We look for the strain along [11-20] under uniaxial stress at which the transverse strain of ScGaO3 (R3c) equals 0.6 %, allowing a tolerance of 0.1 %. The answer comes from calculations with PET-OMAD-S in UPET. Keep in mind that runs exist only for -1.6, -0.8, +0.8 and +1.6 %, so the answer must be one of these settings.

At +1.6 %, the starting point, the result is -0.6 %. Because a crystal that is stretched in one direction usually shrinks across it, a result that is too low tells us which side to search on. The next run uses -0.8 % and gives 0.3 %. Drawing a straight line through the last two points gives about -1.60 % for the target. The nearest setting we can use is -1.6 %. It gives 0.6 %. This is close enough to 0.6 % to stop, after three runs in total.